One of 8 crystals that contain aluminium with an effective hole mass of 0.29 mₑ, within a tolerance of 0.05 mₑ, is sought. The candidates are calculated in turn with optB88-vdW, using VASP. Prior to these calculations, the structures had been relaxed with PBE. Values of the band gap are available from earlier calculations for all candidates and are summarised in the following table.

```
candidate         band gap (eV)
Y2Sc2AlInN6 (C2)           1.15
ScAl2GaN4 (Pm)             2.90
Sc2AlGaN4 (Pm)             2.70
Al3Ga2BN6 (P3m1)           2.89
Sc2Al3BN6 (P3m1)           2.27
Al3AsP2 (I-4m2)            1.61
Al7Sb3As4 (R3m)            0.49
Al5AsP4 (Imm2)             1.54
```

For crystals that contain aluminium, a larger band gap has mostly been found to go with a larger effective hole mass in earlier results, and the choice of the next candidate is guided accordingly.

The calculation is first performed for Sc2Al3BN6, yielding an effective hole mass of 1.39 mₑ.

To lower the result, a crystal with a smaller band gap is required, and Al5AsP4, with 1.54 eV, is selected. It gives 0.46 mₑ.

A crystal with a smaller band gap is needed because the last value is too high. The choice falls on Y2Sc2AlInN6 (band gap 1.15 eV), which gives 0.53 mₑ.

For Y2Sc2AlInN6, the result departs from the target instead of approaching it. The band gap therefore cannot be the sole guide, and the search goes on. Since the value exceeds the target, a candidate with a smaller band gap is chosen, namely Al7Sb3As4 (0.49 eV). The calculation yields 0.25 mₑ.

Since this value lies within the tolerance, the crystal is identified as the one that was sought, four runs having been made in all.